## Searching among crystals of space group R3c for a target maximum zone-centre phonon frequency without LO shift

Among 11 crystals of space group R3c, we look for a maximum zone-centre phonon frequency without LO shift of 674 cm⁻¹, allowing a tolerance of 8 cm⁻¹. The maximum zone-centre phonon frequency without LO shift is computed with SevenNet-0 in SevenNet 0.13.0, one candidate at a time.

For each candidate, the mean nearest-neighbour distance from earlier calculations is given in the table below.

```
candidate  mean nearest-neighbour distance (Å)
ScFeO3                                  2.0035
NbCuO3                                  1.9710
ZrMnO3                                  2.0871
CrFeO3                                  1.9807
GaInSe3                                 2.4707
AlInO3                                  1.9478
HfZnO3                                  2.0296
ScAlO3                                  1.9255
YCrO3                                   2.0479
MgTiO3                                  1.9041
LiNbO3                                  1.9424
```

The choice of the next candidate follows a tendency seen in earlier results for crystals of space group R3c, where a larger mean nearest-neighbour distance mostly goes with a lower maximum zone-centre phonon frequency without LO shift. We start with NbCuO3, which gives 781 cm⁻¹. The value exceeds the target, so we turn to a larger mean nearest-neighbour distance and calculate ZrMnO3 (2.0871 Å), which yields 681 cm⁻¹. With this result, the crystal sought has been found, after two runs in total.